## Finding the biaxial strain in the (001) plane that gives TiH2 (I4/mmm) a chosen volume per atom

Below, the biaxial strain in the (001) plane is varied for TiH2 (I4/mmm) until its volume per atom lies within 0.008 Å³ of 7.227 Å³. The calculations were done in VASP with r2SCAN. Results can be looked up for the settings -1.6, -0.8, 0, +0.8 and +1.6 %, but not for any intermediate setting.

We start at 0 %, which gives 7.123 Å³. At this point the result is too low. It is known that stretching a crystal usually gives it more volume. The search therefore continues with +0.8 %, and the value becomes 7.170 Å³. Drawing a straight line through the last two results, we expect the target at about +1.77 %. The run at +1.6 %, the nearest setting we can use, gives 7.223 Å³. This meets the target within the tolerance. In total the search took three runs.

For reference, all of these runs are collected in the following table, in the order they were carried out.

| strain (%) | volume per atom (Å³) |
|---|---|
| 0 | 7.123 |
| 0.8 | 7.170 |
| 1.6 | 7.223 |